Among crystals of three elements, a crystal with the wanted formation energy

The formation energy of 12 crystals of three elements is calculated one by one with PBE in GPAW until one comes within 0.0400 eV/atom of -1.0007 eV/atom. The mean atomic mass of each candidate is already known and is listed below.

| candidate | structure | mean atomic mass (u) |
|---|---|---|
| TaNbGa6 | Cmmm | 86.52 |
| Ag3SI | R32 | 96.51 |
| Co2NiIr | P2_1/m | 92.19 |
| TaNb4P5 | P-6m2 | 70.74 |
| LiPN2 | I-42d | 16.48 |
| YTaGa6 | I4mm | 86.02 |
| AlCo2Ni | I4/mmm | 50.89 |
| RuMoSi | half-Heusler | 75.03 |
| AlSb2As3 | P3m1 | 82.54 |
| ScIn3O6 | R-3 | 48.54 |
| CuAg2Sn | P3m1 | 99.50 |
| MnCu7Sb4 | Amm2 | 82.23 |

The search is guided by earlier results for crystals of three elements, in which those with a higher mean atomic mass mostly also have a higher formation energy. RuMoSi is calculated first. Its formation energy is -0.2300 eV/atom. With the value too high, a candidate with a lower mean atomic mass follows. ScIn3O6, whose mean atomic mass is 48.54 u, gives -2.0174 eV/atom. According to a straight line through the last two results, a mean atomic mass of about 63.61 u should meet the target. The closest of the remaining crystals is TaNb4P5, with 70.74 u, which gives -1.0234 eV/atom. This is the crystal sought, since its result meets the target of -1.0007 eV/atom.